The aim is to find the share of S replaced by Se at which Sb2S3 (single layer) attains an ionisation energy of 5.518 eV (tolerance 0.010 eV). Calculations with HSE06@PBE in GPAW are used to answer this. The structures used here are those obtained from an earlier relaxation with PBE. The admissible settings are limited to 0, 50, 83.3 and 100 %.

At 50 %, the initial calculation yields 5.600 eV.

This is too high. As a single run does not show which direction to take, a second run is made at 0 %. It gives 5.855 eV.

The previous step having gone the wrong way, the run at 100 %, on the opposite side, follows. It returns 5.477 eV.

A linear estimate from the last two results places the target near 89 %. At 83.3 %, the closest setting available, the value is 5.513 eV.

With this result inside the tolerance, the search stops.